Which of 12 point defects in crystals that contain lead has a defect formation energy of 5.55 eV, to within 0.20 eV? The defect formation energy is calculated with PBEsol in VASP, one candidate at a time.

The table lists the outward shift of the neighbours for each candidate, taken from earlier calculations.

| candidate | crystal structure | defect | mean outward shift of neighbours (Å) |
|---|---|---|---|
| SiPbO3 | cubic perovskite | O vacancy, cell of 39 atoms | 0.109 |
| Y2Pd2Pb | P4/mbm | Pd-on-Pb antisite, cell of 30 atoms | -0.058 |
| CdPbTe2 | Cm | Cd-on-Te antisite (site 1 of 6), cell of 24 atoms | -0.006 |
| Si4Ge5Pb | R3m | Pb-on-Si antisite (site 4 of 4), cell of 30 atoms | 0.229 |
| SnPb3S4 | Cmmm | S vacancy (next to 5 Pb and 1 Sn), cell of 31 atoms | -0.097 |
| SiPbC2 | P3m1 | Pb vacancy (site 1 of 2), cell of 31 atoms | -1.414 |
| Ag5Pb2O6 | P-31m | Pb vacancy, cell of 25 atoms | 0.294 |
| Pd3Pb2S2 | R-3m | Pb vacancy (8-fold site), cell of 27 atoms | 0.001 |
| SnPb4Te5 | C2/m | Sn-on-Pb antisite (site 1 of 2), cell of 30 atoms | -0.052 |
| ZnPd6Pb | P4/mmm | Pd-on-Pb antisite, cell of 32 atoms | -0.049 |
| ZrTiPb2O6 | Amm2 | O vacancy (next to 2 Zr), cell of 29 atoms | 0.037 |
| CaTi2PbO6 | Pmm2 | O vacancy (site 1 of 4), cell of 29 atoms | 0.011 |

Earlier results for point defects in crystals that contain lead show that those with a larger outward shift of the neighbours mostly have a higher defect formation energy. This guides the choice here, though the rule is drawn from point defects in crystals that contain lead only.

The Cd-on-Te antisite in CdPbTe2 is calculated first and gives 1.50 eV.

Below the target, so the search moves to a larger outward shift of the neighbours. The Pb vacancy in Ag5Pb2O6, with 0.294 Å, gives 5.36 eV.

This crystal is the one sought. The search is complete after two runs.